Using TPSS in Quantum ESPRESSO, we search for the pressure that gives SrS (rock salt) a band gap of 2.383 eV, within 0.010 eV. All structures used here had first been relaxed with r2SCAN. The settings available for the runs were 0, 1.5, 3 and 6 GPa, and no others.

Our first run is at 3 GPa, and it comes out at 2.498 eV. This is too high, but a single point does not show the direction, so we make a second run at 0 GPa. The result is 2.616 eV. From the last two runs, a linear estimate gives about 5.9 GPa. We take the nearest available setting, 6 GPa, and obtain 2.388 eV. With this result inside the tolerance, we can stop the search.